Searching films with (110) faces that contain zinc for a target surface energy

Which of 9 films with (110) faces that contain zinc has a surface energy of 2.4 J/m², within 0.1 J/m²? Surface energy is calculated one candidate at a time with PBEsol in SIESTA. From earlier calculations, the candidates have the following mean nearest-neighbour distances.

\begin{tabular}{lrrr}
\hline
candidate & crystal structure & film & mean nearest-neighbour distance (Å) \\
\hline
MgZnO2(110) & P4/mmm & 6.3 Å & 2.108 \\
ZnGeAs2(110) & I-42d & 4.1 Å & 2.397 \\
ZnO(110) & zinc blende & 6.5 Å & 1.909 \\
Ti2ZnSi(110) & Pmmm & 4.5 Å & 2.629 \\
ZnCu(110) & CsCl type & 8.2 Å & 2.498 \\
TiZn(110) & CsCl type & 11.0 Å & 2.673 \\
ZnSe(110) & zinc blende & 8.1 Å & 2.423 \\
Zn3Ni2Cu(110) & P4/mmm & 3.8 Å & 2.426 \\
ZnRu2Ge(110) & P4/mmm & 6.3 Å & 2.533 \\
\hline
\end{tabular}

The choice is guided by earlier results for films with (110) faces that contain zinc: where the mean nearest-neighbour distance is larger, the surface energy is mostly higher.

1. The first candidate, ZnGeAs2(110), gives 0.6 J/m².
2. The value lies below the target, and a candidate with a larger mean nearest-neighbour distance is taken: TiZn(110) (2.673 Å), which gives 2.4 J/m².

This crystal meets the target of 2.4 J/m² within tolerance. Search ends.